Using VASP with B3LYP, the minimum direct gap is calculated for one of 14 crystals of four elements after another, until one comes within 0.1 eV of 2.3 eV. The structures used here come from an earlier relaxation with r2SCAN.

Below is the mean atomic mass of each candidate, known beforehand.

```
candidate           mean atomic mass (u)
TaNbAl2O8 (C2)                        38
La2ScAlO6 (P4/mmm)                    45
Al2InBN4 (P3m1)                       29
SrCdPF (P4/nmm)                       63
BaCdPF (P4/nmm)                       75
ZrTi2Pb3O9 (Pm)                       64
CaCdPF (P4/nmm)                       51
Cd3TeSeS (Imm2)                       96
Ba2ScTaO6 (Pmm2)                      60
BaHfTi2O7 (Imma)                      48
Sc2AlGaO6 (Cm)                        28
ScAlIn2O6 (R3)                        40
BaGaBO4 (Pnma)                        40
Al2Ga2Sb3As (R3m)                     79
```

In earlier results for crystals of four elements, the ones with a higher mean atomic mass mostly had a smaller minimum direct gap. This serves as a guide for the search.

Starting with Sc2AlGaO6, the calculation gives 4.9 eV.

That is above the target. Next comes ZrTi2Pb3O9, with a higher mean atomic mass of 64 u, and it gives 3.9 eV.

To bring the value down, a crystal with a higher mean atomic mass is needed. Al2Ga2Sb3As, with a mean atomic mass of 79 u, gives 1.3 eV.

The last two results, joined by a straight line, suggest a mean atomic mass of about 73 u. Next is therefore BaCdPF, at 75 u, the nearest remaining candidate, giving 2.3 eV.

So this is the crystal in question, and the search stops after four runs.